## Screening crystals that contain niobium by formation energy

Here the search runs over 12 crystals that contain niobium. The aim is a formation energy of -0.1358 eV/atom, within 0.0300 eV/atom, and each candidate is calculated separately with PBEsol in VASP.

Previous calculations provide the mean nearest-neighbour distance for all candidates. They are shown in the table that follows.

```
candidate,structure,mean nearest-neighbour distance (Å)
Hf3Nb4C3N4,Cm,2.203
NbCoRu2,P4/mmm,2.666
TiTaNb2C2,P3m1,2.160
Nb6AlAs,Pm-3,2.620
NbBiSe4,Cmmm,2.601
TaNb2V3N6,P31m,1.894
NbGaS4,R-3m,2.525
TiNbMoSi6,P2,2.530
NbRu3,Cu3Au type,2.722
NbCrC,P3m1,2.032
Zr2HfNbSi4,Pmmm,2.668
TaNbAs4,P2/c,2.595
```

For crystals that contain niobium, previous results indicate that the mean nearest-neighbour distance and the formation energy tend to rise together, those with a larger mean nearest-neighbour distance mostly having a higher formation energy. We use this to pick candidates. Starting with NbGaS4, we find a formation energy of -0.4684 eV/atom. Since the value is too low, the next candidate is NbRu3, with a larger mean nearest-neighbour distance of 2.722 Å. Its result is -0.1243 eV/atom. Its result lies within the tolerance of the target, so this is the crystal sought, found after two runs.